# Adjusting biaxial strain in the (001) plane to set the volume per atom of CsSnI2Br (P4/mmm)

For CsSnI2Br (P4/mmm), the biaxial strain in the (001) plane giving a volume per atom of 43.01 Å³, within 0.09 Å³, was sought. The runs used LDA in VASP. Runs were available for 0, +0.8, +1.6 and +2.4 %, and only for these.

The search began at 0 %, which gave 41.77 Å³. The value so far was too low. Because stretching a crystal usually gives it more volume, the next run used +0.8 %, which gave 42.36 Å³. The straight line through the last two points crossed the target at about +1.68 %. At +1.6 %, the nearest setting, the result was 42.95 Å³. Since this met the target within the tolerance, the search was complete after three runs.